## Finding a crystal among silicon-doped crystals that contain oxygen that has the wanted maximum gap near the Fermi level

The aim is to find, among 9 silicon-doped crystals that contain oxygen, one with a maximum gap near the Fermi level of 3.360 eV, within 0.100 eV. We calculate the maximum gap near the Fermi level for one candidate at a time with r2SCAN in VASP.

Earlier calculations have already provided the distance to the site's neighbours for all candidates. They are:

| candidate | crystal structure | defect | mean distance to neighbours (Å) |
|---|---|---|---|
| CdGeO3 | R-3c | Si-doped, cell of 40 atoms | 1.83 |
| TaAlO4 | Cmmm | Si-doped, cell of 24 atoms | 1.81 |
| SnO2 | P4_2/mnm | Si-doped, cell of 24 atoms | 2.22 |
| ScPO4 | I4_1/amd | Si-doped, cell of 36 atoms | 1.62 |
| NbAsO5 | P4/nmm | Si-doped, cell of 28 atoms | 1.62 |
| GaInO3 | R3c | Si-doped, cell of 40 atoms | 1.84 |
| AlGa2InO6 | R3 | Si-doped, cell of 40 atoms | 1.85 |
| KPTeH2O3 | Cm | Si-doped, cell of 32 atoms | 1.64 |
| Mg2Al3GaO8 | Cm | Si-doped, cell of 28 atoms | 1.90 |

Among silicon-doped crystals that contain oxygen, a larger distance to the site's neighbours has mostly gone with a smaller maximum gap near the Fermi level in earlier results, and the search uses that as a guide.

First up is Si-doped CdGeO3. Its maximum gap near the Fermi level comes out at 1.930 eV. Too low. We move to a smaller distance to the site's neighbours and try Si-doped ScPO4 (1.62 Å), which gives 4.897 eV. Too high. We move to a larger distance to the site's neighbours and try Si-doped TaAlO4 (1.81 Å), which gives 1.384 eV. Going by a linear estimate through the last two results, the target needs a distance to the site's neighbours of about 1.70 Å. Next is Si-doped KPTeH2O3, closest at 1.64 Å, which gives 3.364 eV. That matches the target of 3.360 eV, so the search ends here.